Strain along [11-20] under uniaxial stress needed to reach a target mean nearest-neighbour distance in TiSnS4 (P3m1)

At which strain along [11-20] under uniaxial stress does the mean nearest-neighbour distance of TiSnS4 (P3m1) reach 2.491 Å, within 0.001 Å? This is answered here by calculations with SevenNet-0+D3(BJ) in SevenNet. The data set covers the settings -2.25, -1.5, -0.75 and 0 % and no others.

A first calculation at −1.5 % yields 2.487 Å. Because stretching a crystal usually moves its atoms apart, a result that is too low tells us which side to search on. The next run uses 0 % and gives 2.496 Å. The last two results, joined by a straight line, reach the target at about −0.83 %. Taking the nearest available setting, −0.75 %, gives 2.491 Å. This is close enough to 2.491 Å to stop, after three runs in total.